### Finding the thickness of a film with (110) faces that gives AlN (zinc blende) the electron affinity we want

To find the thickness of a film with (110) faces at which the electron affinity of AlN (zinc blende) comes to 3.56 eV (within 0.01 eV), I did a series of LDA calculations with GPAW 26.7.0. These calculations start from structures that had already been relaxed with PBE. Keep in mind that the calculations can only be done at 6.2, 7.8, 9.3 and 10.9 Å.

First I tried 10.9 Å and got 3.33 eV. After the first result came back too low at an end of the range, the search could only go one way. 9.3 Å was next in line and returned 3.37 eV. Still short of the target after a step the right way, I tried 6.2 Å, which gave 3.56 eV. With that, the target of 3.56 eV is met within the tolerance, and the search is done.